The question addressed here is which of 10 crystals of two elements has a refractive index of 2.39, within 0.04. The refractive index is calculated with PBEsol in VASP, one candidate at a time. The minimum direct gap of each candidate is known from earlier calculations and is listed below.

| candidate | structure | minimum direct gap (eV) |
|---|---|---|
| MgS | zinc blende | 3.327 |
| RbBr | zinc blende | 4.268 |
| MgO | Pm-3n | 2.838 |
| MgTe | P4_2/mnm | 2.343 |
| RbO | Immm | 1.922 |
| PbBr2 | rutile | 2.572 |
| Ge3N4 | Fd-3m | 2.134 |
| GaN | rock salt | 2.789 |
| SrF2 | fluorite | 6.973 |
| SrS2 | I4/mcm | 1.821 |

In earlier results for crystals of two elements, the minimum direct gap and the refractive index mostly move in opposite directions: a larger minimum direct gap goes with a lower refractive index. This is used to select candidates. A first calculation for RbBr yields 1.43. As the value falls short of the target, the next candidate is chosen with a smaller minimum direct gap. This is RbO (1.922 eV), which yields 1.66. Since the value is too low, a candidate with a smaller minimum direct gap follows, namely SrS2 with 1.821 eV. The calculation gives 2.40. The result matches the target of 2.39, so this is the crystal that was looked for.